Calculations with PBEsol in the unnamed plane-wave code are used to find the strain along [001] under uniaxial stress that brings the uniaxial stress of W3Mo5N8 (C2/m) to -5.4 GPa, within 1.0 GPa. Calculations can be done at -2, -1, +1 and +2 % and at no other setting.

Starting at -2 %, the result is -10.9 GPa. It is known that more stretching needs more tensile stress. With the current value too low, the search continues at -1 %, which yields -5.2 GPa. The result lies close enough to -5.4 GPa, so the search stops after two runs. To reach exactly -5.4 GPa, the setting would need to be about -1.04 %, as interpolation between runs shows.